For W2Mo2Se7S (P3m1), we search for the biaxial strain in the (0001) plane that gives a minimum direct gap of 1.109 eV within 0.010 eV. The calculations use PBE+D3(BJ) in VASP. Calculations are possible at -2.4, -1.6, -0.8 and 0 % and at no intermediate or further settings.

The first run, at -0.8 %, gives 0.911 eV. Since the result is too low and one run does not fix the direction, a second run follows at 0 %. It gives 0.818 eV. A straight line through the two latest results crosses the target near -2.50 %. We therefore calculate at -2.4 %, the nearest setting, and get 1.115 eV. With this value inside the tolerance, no further run is needed.